## Finding the pressure at which Li2S (antifluorite) reaches a chosen band gap

The aim here is to find the pressure at which the band gap of Li2S (antifluorite) reaches 3.26 eV, within 0.01 eV. This is done with calculations using AM05 in Elk 10.4.9. Before these calculations, the crystal structures were relaxed with PBEsol, which is another method. It should be kept in mind that runs are possible only at 0, 1.5, 3 and 6 GPa.

The search starts at 0 GPa, where the result is 3.32 eV.

Since the first result was too high and it came from the setting at the very end of the range, the search had to move in the only direction left. This led to 3 GPa, which gave 3.26 eV. This meets the target of 3.26 eV within the tolerance, and the search ends.